# A search among rhodium-doped crystals for a crystal with a given substitution energy

This search looks among 12 rhodium-doped crystals for one whose substitution energy is 2.1 eV within 0.2 eV, calculating candidates one by one with r2SCAN in the unnamed plane-wave code. Values of the distance to the site's neighbours from earlier calculations are available for all candidates and appear in the table that follows.

```
candidate  crystal structure                      defect  mean distance to neighbours (Å)
Ga2O3                   C2/m  Rh-doped, cell of 30 atoms                             2.04
TiIrO4                  Cmmm  Rh-doped, cell of 24 atoms                             1.99
GeTe                     R3m  Rh-doped, cell of 32 atoms                             2.81
LiNbO3                   R3c  Rh-doped, cell of 40 atoms                             1.97
InCuSe2                I-42d  Rh-doped, cell of 32 atoms                             2.47
FeNi3             Cu3Au type  Rh-doped, cell of 32 atoms                             2.52
MoN                 P6_3/mmc  Rh-doped, cell of 32 atoms                             2.31
SnS                     Pnma  Rh-doped, cell of 32 atoms                             2.43
SiC                   P6_3mc  Rh-doped, cell of 32 atoms                             2.00
MgO                rock salt  Rh-doped, cell of 54 atoms                             2.19
CoSn2                 I4/mcm  Rh-doped, cell of 24 atoms                             2.77
GeO2                P4_2/mnm  Rh-doped, cell of 48 atoms                             1.96
```

Earlier results for rhodium-doped crystals show that those with a larger distance to the site's neighbours mostly have a lower substitution energy, and this guided the choice of candidates. The search starts with Rh-doped SnS, for which the substitution energy is 1.2 eV. The value falls short of the target, so the next candidate has a smaller distance to the site's neighbours. This is Rh-doped MoN, with 2.31 Å, and it gives 2.1 eV. That places it within the tolerance, and the search concludes after two runs.